# Choice of biaxial strain in the (110) plane for a target volume per atom in BAsO4 (I-4)

For BAsO4 (I-4), the volume per atom is to be brought to 11.922 Å³, within 0.020 Å³, by choice of biaxial strain in the (110) plane. Each run is a calculation with PET-OMat-S in UPET. Admissible settings: -1.5, -0.75, 0, +0.75 and +1.5 %. No intermediate values can be computed.

At 0 %, the first run yields 12.035 Å³.

The value so far is too high. Since stretching a crystal usually gives it more volume, the next run uses -1.5 %. It gives 11.801 Å³.

Fitting a straight line to the last two runs gives roughly -0.72 %. The closest setting is -0.75 %, where the value is 11.919 Å³.

The deviation from the target 11.922 Å³ is within the tolerance. The search ends here.